Which of 12 crystals of space group R-3m that contain selenium has a bulk modulus of 105.87 GPa, within 2.00 GPa? The bulk modulus is calculated with MACE-MPA-0 in MACE, one candidate at a time.

Each candidate has a mean nearest-neighbour distance from earlier calculations. These are listed below.

| candidate | mean nearest-neighbour distance (Å) |
|---|---|
| LaTlSe2 | 3.13 |
| CdPbSe2 | 2.94 |
| Tl2CdSe2O6 | 2.03 |
| CaSnSe2 | 3.01 |
| Ni2SeS | 2.39 |
| Ge4SnSe5 | 2.85 |
| MgPbSe2 | 2.88 |
| Sn5Te2Se3 | 3.07 |
| Mg2SeS | 2.66 |
| Co3Ge2Se2 | 2.40 |
| GeSb2Te2Se2 | 2.88 |
| ZnSnSe2 | 2.80 |

The search is guided by earlier results for crystals of space group R-3m that contain selenium, in which a larger mean nearest-neighbour distance mostly came with a lower bulk modulus.

First, Ge4SnSe5 is calculated. Result: 58.90 GPa. This is too low, so the next candidate has a smaller mean nearest-neighbour distance: Ni2SeS, with 2.39 Å. It gives 111.84 GPa. A straight line through the last two results puts the target at a mean nearest-neighbour distance of about 2.44 Å. Of the remaining candidates, Co3Ge2Se2 comes nearest (2.40 Å) and gives 104.56 GPa. This crystal is the one sought, and the search stops after three runs.